**Si3Ge5 (P3m1): adjusting strain along [11-20] under uniaxial stress to reach a chosen volume per atom**

We look for the strain along [11-20] under uniaxial stress that gives Si3Ge5 (P3m1) a volume per atom of 21.53 Å³, to within 0.01 Å³, using PET-OMAD-S in UPET. The setup allows runs at -1, -0.5, 0, +0.5 and +1 % and at no other settings.

The run at -1 % gives 21.47 Å³. We know that stretching a crystal usually gives it more volume. With the value too low, the next setting is 0 %, and it returns 21.59 Å³. Drawing a straight line through the last two points puts the target near -0.50 %. At -0.5 %, the nearest option, we obtain 21.53 Å³. The value is close enough to 21.53 Å³, so the search closes after three runs.